A target band gap among crystals of space group P-43m that contain germanium

Target: a band gap of 0.383 eV, within 0.040 eV, among 10 crystals of space group P-43m that contain germanium. Candidates were calculated one by one with revTPSS in VASP 6.6.1.

From earlier calculations, the candidates have the following mean nearest-neighbour distances:

```json
[
  {"candidate": "Nb4Co4Si3Ge", "mean nearest-neighbour distance (Å)": 2.41},
  {"candidate": "TaSi3Ge4", "mean nearest-neighbour distance (Å)": 2.44},
  {"candidate": "Si3Ge4Sn", "mean nearest-neighbour distance (Å)": 2.45},
  {"candidate": "Si3Ge5", "mean nearest-neighbour distance (Å)": 2.42},
  {"candidate": "GeSn3C4", "mean nearest-neighbour distance (Å)": 2.09},
  {"candidate": "Nb4Co4SiGe3", "mean nearest-neighbour distance (Å)": 2.42},
  {"candidate": "Hf3GeO8", "mean nearest-neighbour distance (Å)": 1.96},
  {"candidate": "Ge5Sn3", "mean nearest-neighbour distance (Å)": 2.57},
  {"candidate": "TiSi3Ge4", "mean nearest-neighbour distance (Å)": 2.44},
  {"candidate": "Si5Ge3", "mean nearest-neighbour distance (Å)": 2.38}
]
```

The choice is guided by earlier results for crystals of space group P-43m that contain germanium: in these, a larger mean nearest-neighbour distance usually comes with a smaller band gap.

Starting with Si5Ge3, we obtain 0.438 eV. The value is too high, so the next candidate, Nb4Co4Si3Ge, has a larger mean nearest-neighbour distance (2.41 Å). It yields 0.925 eV. Nb4Co4Si3Ge does not follow the rule of thumb: its result lies further from the target, so the mean nearest-neighbour distance alone is not enough. We continued. Since the result is above the target, I moved to a larger mean nearest-neighbour distance and took Si3Ge4Sn (2.45 Å), which gave 0.244 eV. The value is too low, so the next candidate, TaSi3Ge4, has a smaller mean nearest-neighbour distance (2.44 Å). It yields 0.000 eV. The rule of thumb fails for TaSi3Ge4, whose result moved away from the target. Clearly the mean nearest-neighbour distance is not the whole story, and the search continues. Since the value falls short, we chose Si3Ge5, with a smaller mean nearest-neighbour distance of 2.42 Å, and obtained 0.390 eV. This crystal matches the target of 0.383 eV, and the search stops.